Among 10 crystals of space group P3m1, we looked for a crystal whose effective hole mass came to 1.324 mₑ, to within 0.030 mₑ, running PBE in CP2K for one candidate at a time. The structures we used had already been relaxed with PBE+D3(BJ), a different method from the one used here. The table below gave the band gap for every candidate, taken from earlier calculations.

| candidate | band gap (eV) |
|---|---|
| YAlO3 | 2.843 |
| W4Se3S5 | 0.631 |
| W4TeSe7 | 0.681 |
| ZrHf3Se4S4 | 0.524 |
| Sn5SeS9 | 0.716 |
| HfSnS4 | 1.048 |
| W3MoSeS7 | 0.695 |
| HfSeS | 0.617 |
| Hf5SeS9 | 0.430 |
| W4Se7S | 0.738 |

Among crystals of space group P3m1, earlier results showed a larger band gap mostly going with a larger effective hole mass, and that guided which candidate we picked.

We started with W4Se7S, which gave 0.933 mₑ. With the result below the target, we chose HfSnS4, which had a larger band gap at 1.048 eV, and got 0.809 mₑ. The result for HfSnS4 moved away from the target, against the rule of thumb, so band gap was not all that mattered. We went on with the search. To bring the value up, the next pick had a larger band gap. It was YAlO3, whose band gap was 2.843 eV, and the result was 1.307 mₑ. That matched 1.324 mₑ, which made this the crystal we had been after.